At what pressure does the lattice parameter c of YScTi2O6 (P3m1) come to 11.288 Å, within 0.010 Å? To find out, we ran SevenNet-0 calculations in SevenNet at several settings. The calculations can only be carried out at 0, 1.5, 3, 4.5 and 6 GPa, so the answer has to come from among these settings.

Starting from 0 GPa, the result is 11.555 Å. Our current value is too high. Physics points the way here: pressure usually shortens the lattice parameters. Following that, we moved to 3 GPa and obtained 11.415 Å. A linear estimate based on the last two runs suggests about 5.7 GPa, so the next run is at 6 GPa, which comes out at 11.293 Å. The result is within the tolerance, which completes the search after three runs.